For K2NaAlF6 (Fm-3m), the density should reach 2.987 g/cm³, give or take 0.008 g/cm³. The setting varied is the biaxial strain in the (111) plane, and each run uses PBEsol in the unnamed plane-wave code. Runs are available only at the following settings: -2, -1, 0, +1 and +2 %.

A first run at 0 % yields 3.003 g/cm³. The value so far is too high. Since stretching a crystal usually lowers its density, the next setting to try is +2 %, and it gives 2.927 g/cm³. The target lies between the results at 0 % and +2 %, so the next run is at +1 %, between the two. It gives 2.965 g/cm³. Here the search runs out of settings. The result for 0 % and the result for +1 % sit on either side of 2.987 g/cm³, but neither is within the tolerance. Of the two, 0 % comes closest with 3.003 g/cm³. Joining the two results with a straight line reaches 2.987 g/cm³ near +0.4 %.